The question taken up next concerns GaAlN2 (P3m1): which biaxial strain in the (10-10) plane gives it a volume per atom of 10.99 Å³, to within 0.01 Å³? It is settled by calculations with PBEsol in VASP. Calculations are available at 0, +0.5, +1 and +1.5 % and at no other settings.

The first run, at 0 %, gives 10.91 Å³. It is known that stretching a crystal usually gives it more volume. Given a value that is too low, the search turns to +1 %, where the result is 11.06 Å³. Fitting a straight line to the last two runs gives an estimate of about +0.53 % for the target. With +0.5 % as the nearest available setting, the result is 10.99 Å³. With this result inside the tolerance, the search stops here, having taken three runs.